The question here is which of 12 crystals that contain nitrogen has a Young's modulus of 101.44 GPa, within 10.00 GPa. The Young's modulus is calculated with PET-OMAD-S in UPET 0.3.1, for one candidate at a time.

Earlier calculations provide the volume per atom for every candidate, as collected below.

```
candidate  structure  volume per atom (Å³)
Hf6CN3            Pm                13.804
Ga3As2N         P3m1                18.690
Ba2BrN          R-3m                28.458
Li4Zn4PN3      P-43m                10.922
YInN2         P4/nmm                13.480
Ta3NbV2N6       P321                10.565
MgZnW2N4        Imm2                 9.726
Ga3AsPN         Imm2                17.552
YScInN3         P3m1                12.633
Ta3NbN4           C2                10.662
ZrTiTa2N4       Pmm2                10.478
MgSiN2          P3m1                10.889
```

Earlier results for crystals that contain nitrogen show that those with a larger volume per atom mostly have a lower Young's modulus. This guides the choice among the candidates.

A first calculation, for Hf6CN3, gives 275.42 GPa.

Being too high, this points towards a larger volume per atom. The candidate Ga3As2N, with a volume per atom of 18.690 Å³, gives 94.69 GPa.

With this value inside the tolerance, the crystal in question has been found.